Identification of a crystal with a specified formation energy among crystals that contain manganese

The following question is considered: which of 11 crystals that contain manganese has a formation energy of -0.403 eV/atom, within 0.060 eV/atom? The formation energy is obtained with PBE in SIESTA 5.4.2, one candidate after another. The candidates are listed below together with their mean atomic mass, which is already known.

```
candidate	mean atomic mass (u)
Mn3Fe5Pt2 (R-3m)	83.42
MnCu7Sb4 (Amm2)	82.23
Mn4Te2SeS (R3m)	73.25
MnGeS3 (R3c)	44.75
Mn3PtIrMo3 (Pm)	105.00
Mn6FeNi7 (P4/mmm)	56.88
MnSnAs2O8 (C2/m)	37.62
MnFe2Ni7Pt2 (Pmmm)	80.64
MnFePt6 (P4/mmm)	160.16
VMnO4 (P2_1/c)	28.31
MgMnSO (Cm)	31.83
```

Among crystals that contain manganese, earlier results indicate that the formation energy is mostly higher where the mean atomic mass is higher. The candidates are selected with this in mind.

A value of -0.307 eV/atom results for MnFePt6, the first candidate.

The value is too high. The next candidate is therefore Mn3PtIrMo3, whose mean atomic mass is lower, at 105.00 u, and for which -0.054 eV/atom is obtained.

The result for Mn3PtIrMo3 moved away from the target, contrary to the rule of thumb, so the mean atomic mass evidently does not account for everything. The search is continued. To lower the result, a crystal with a lower mean atomic mass is required, and Mn3Fe5Pt2, with 83.42 u, is selected. It gives 0.064 eV/atom.

Against the expectation from the rule of thumb, the value for Mn3Fe5Pt2 lies further from the target. It follows that the mean atomic mass is not all that matters, and further candidates are examined. To lower the result, a crystal with a lower mean atomic mass is required, and MnGeS3, with 44.75 u, is selected. It gives -0.393 eV/atom.

This crystal meets the target of -0.403 eV/atom within the tolerance and is thus the one that was sought. The search required four runs.